Which of 16 crystals that contain germanium has a minimum direct gap of 3.04 eV, within 0.20 eV? We calculate the minimum direct gap for one candidate at a time, with HSE06@PBE in GPAW. The crystal structures were relaxed beforehand with a different method, LDA. The mean atomic mass of every candidate is already known. The table lists it.

| candidate | structure | mean atomic mass (u) |
|---|---|---|
| Cs2GeCl6 | Fm-3m | 61.24 |
| SiGeN2O | Cm | 28.95 |
| LiGe3P3 | Pmc2_1 | 45.39 |
| SiGeO4 | P2_1 | 27.45 |
| SiGe | zinc blende | 50.36 |
| Si2GeN4 | R3m | 26.40 |
| GeO2 | P3_221 | 34.88 |
| SiGeSe2S2 | C2 | 53.80 |
| ZrHfSiGeO8 | I-4m2 | 41.54 |
| SiGe | Pmma | 50.36 |
| SiGe | R-3m | 50.36 |
| SiGeSn2N4 | Pmc2_1 | 49.27 |
| GeS2 | I-42d | 45.58 |
| MgIn2GeO6 | P-6m2 | 42.26 |
| YNbSiGeS8 | I-4m2 | 44.92 |
| Si3GeO8 | R3m | 23.74 |

Earlier results for crystals that contain germanium show a pattern. Those with a higher mean atomic mass mostly have a smaller minimum direct gap. This guides the choice of the next candidate. We start with SiGeO4. The result is 6.26 eV. Too high. GeS2 has a higher mean atomic mass, namely 45.58 u, so it comes next. It gives 3.68 eV. That is too high. So the next crystal should have a higher mean atomic mass. We pick SiGeSn2N4, with 49.27 u. It gives 1.62 eV. The search ends here without a match. Going by the results so far and the rule behind the search, the wanted crystal should have a mean atomic mass between 45.58 u and 49.27 u. None of the untried candidates falls in that range. The closest result came from GeS2, at 3.68 eV.